## Finding the pressure at which Al6CuPt2 (P-3m1) reaches a target volume per atom

To find out at which pressure the volume per atom of Al6CuPt2 (P-3m1) equals 16.307 Å³ to within 0.050 Å³, a series of r2SCAN calculations was run in VASP. Only the settings 0, 2, 4 and 6 GPa were available for the runs.

I started with a run at 0 GPa, which gives 16.685 Å³.
Physics gives a clear hint here: pressure lowers the volume per atom. With the value too high, the next setting to try was 4 GPa, and it produced 16.199 Å³.
Since the results at 0 GPa and 4 GPa lie on either side of the target, the next step is 2 GPa, which lies between them and gives 16.432 Å³.
Neither 2 GPa nor 4 GPa meets the tolerance, although the target of 16.307 Å³ lies between their results and the two settings are neighbours. The closest result is 16.199 Å³, from 4 GPa. Drawing a straight line between both results gives about 3.1 GPa for the target.